## Tuning the volume per atom of LuScTa2O8 (C2) by biaxial strain in the (001) plane

For LuScTa2O8 (C2), the biaxial strain in the (001) plane that gives a volume per atom of 11.48 Å³, within 0.02 Å³, is sought with PBE calculations in the unnamed plane-wave code. Runs can be made at -3, -2, -1 and 0 % and at no other settings.

Run one: -3 %, with 11.37 Å³.

So far the result is too low, and stretching a crystal usually gives it more volume. The search therefore moves to -2 %: 11.48 Å³. That meets the target of 11.48 Å³ within tolerance. The search stops here, after two runs.